# Crystals that contain magnesium screened for a given formation energy

Among 8 crystals that contain magnesium, we looked for a crystal with a formation energy of -2.504 eV/atom, within 0.090 eV/atom. Each candidate was calculated separately with PBEsol in VASP 6.6.1.

The mean nearest-neighbour distance of each candidate was already known from earlier calculations and is listed below.

| candidate | structure | mean nearest-neighbour distance (Å) |
|---|---|---|
| MgCdAsI | R3m | 2.63 |
| Mg2SiGeO6 | C2/m | 1.88 |
| Mg5Zn5Ag2 | Pm | 2.77 |
| MgZnCd2Te2S2 | P1 | 2.48 |
| MgCuF4 | Cmmm | 1.98 |
| SrMg2AlIn | I4mm | 2.92 |
| Mg4Ag4BiSb3 | P-43m | 2.80 |
| Mg5HgTe6 | Cm | 2.79 |

Earlier results for crystals that contain magnesium showed that those with a larger mean nearest-neighbour distance mostly had a higher formation energy, and this guided the choice of candidates. First, Mg5HgTe6 was calculated, giving a formation energy of -0.702 eV/atom. Since the value was too high, the next candidate had a smaller mean nearest-neighbour distance. This was MgCuF4, with a mean nearest-neighbour distance of 1.98 Å, and it gave -2.495 eV/atom. This crystal met the requirement, and no further candidates were checked.